Which of the crystals that contain oxygen has the required density

Among 9 crystals that contain oxygen, we want the one whose density lies within 0.1 g/cm³ of 6.6 g/cm³. We calculate the density for one candidate at a time with r2SCAN+D3(BJ)-ATM, using the unnamed plane-wave code.

For each candidate the mean atomic mass is known in advance. The values are as follows.

| candidate | mean atomic mass (u) |
|---|---|
| NbWO4 (P-6m2) | 56.8 |
| La2Si2O7 (P2_1/m) | 40.5 |
| LaSc2BiO6 (R3) | 53.4 |
| HfSnO4 (F-43m) | 60.2 |
| CdSn2O3 (C2/m) | 66.3 |
| K2TaNbO6 (P4/mmm) | 44.8 |
| BaSrZrHfO6 (P4/nmm) | 59.1 |
| CaO (rock salt) | 28.0 |
| ZrSiO4 (F-43m) | 30.6 |

In earlier results for crystals that contain oxygen, candidates with a higher mean atomic mass mostly showed a higher density. That trend guides the selection here.

1. Starting with BaSrZrHfO6, we obtain 6.8 g/cm³.
2. Too high. We move to a crystal with a lower mean atomic mass, namely NbWO4 (56.8 u), which gives 7.9 g/cm³.
3. With NbWO4, the value moved further from the target, which the rule of thumb did not predict. Mean atomic mass alone is not enough, so we keep searching. Since the value is too high, the next choice is K2TaNbO6, whose mean atomic mass of 44.8 u is lower. It yields 5.9 g/cm³.
4. According to a straight line through the two most recent results, the target corresponds to a mean atomic mass of about 49.0 u. The candidate closest to this value is LaSc2BiO6, with 53.4 u, and it produces 6.6 g/cm³.

That result is within the tolerance, so this crystal is the one sought.